Which of 14 crystals of two elements reaches a maximum zone-centre phonon frequency without LO shift of 241.34 cm⁻¹, to within 10.00 cm⁻¹? Candidates are calculated in turn with SevenNet-0 in SevenNet.

Earlier calculations give the mean nearest-neighbour distance of each candidate, listed in the table below.

```
candidate             mean nearest-neighbour distance (Å)
HfN (rock salt)                                     2.269
Nb2W3 (I4/mmm)                                      2.781
NiAs (NiAs type)                                    2.450
MnRh (CsCl type)                                    2.634
CrN (rock salt)                                     2.079
Fe13Si3 (Pm-3m)                                     2.441
TiPt (CsCl type)                                    2.756
TaO2 (rutile)                                       2.013
RhW (WC type)                                       2.748
Co4Ni (Immm)                                        2.459
TaRu3 (Cu3Au type)                                  2.762
Ga2Pt (antifluorite)                                2.600
LaZn (CsCl type)                                    3.256
InPd (CsCl type)                                    2.865
```

Among crystals of two elements, a larger mean nearest-neighbour distance mostly goes with a lower maximum zone-centre phonon frequency without LO shift, according to earlier results. The search uses this trend to pick the next candidate.

First, Nb2W3 is calculated, giving a maximum zone-centre phonon frequency without LO shift of 167.54 cm⁻¹. The value is too low, which points to a smaller mean nearest-neighbour distance. The next candidate, Ga2Pt at 2.600 Å, gives 135.43 cm⁻¹. Contrary to the rule of thumb, Ga2Pt takes the value further from the target, which shows that the mean nearest-neighbour distance alone does not decide it. The search goes on. With the result below the target, the search moves to a smaller mean nearest-neighbour distance and takes HfN (2.269 Å), which gives 345.61 cm⁻¹. Following a straight line through the two latest results, the target lies at a mean nearest-neighbour distance near 2.433 Å, so Fe13Si3 (2.441 Å), the nearest remaining candidate, is tried and gives 337.54 cm⁻¹. Since the result exceeds the target, the next choice is Co4Ni, whose mean nearest-neighbour distance of 2.459 Å is larger. It yields 246.67 cm⁻¹. This is the crystal that matches 241.34 cm⁻¹, found after five runs.